**The in-plane stress of ZrHfAl4C5 (R3m) as a function of biaxial strain in the (0001) plane**

Target: an in-plane stress of -9.38 GPa for ZrHfAl4C5 (R3m), within 1.00 GPa. Setting: biaxial strain in the (0001) plane. Method: PBEsol in VASP. Calculations are available only at -2.4, -1.2, +1.2 and +2.4 %.

The search begins at +1.2 %, with a result of 5.47 GPa. Because more stretching needs more tensile stress, a result that is too high points to -1.2 %. That setting gives -6.01 GPa. A straight line through the last two runs reaches the target at about -1.9 %. The nearest available setting is -2.4 %. It gives -12.63 GPa. No setting meets the tolerance. The target of -9.38 GPa lies between the results for -2.4 % and -1.2 %, two neighbouring settings. The closer one is -2.4 %, with -12.63 GPa. A straight line between the two results reaches the target near -1.8 %.

The table below lists all runs in the order in which they were made.

```
strain (%)  in-plane stress (GPa)
1.2                          5.47
-1.2                        -6.01
-2.4                       -12.63
```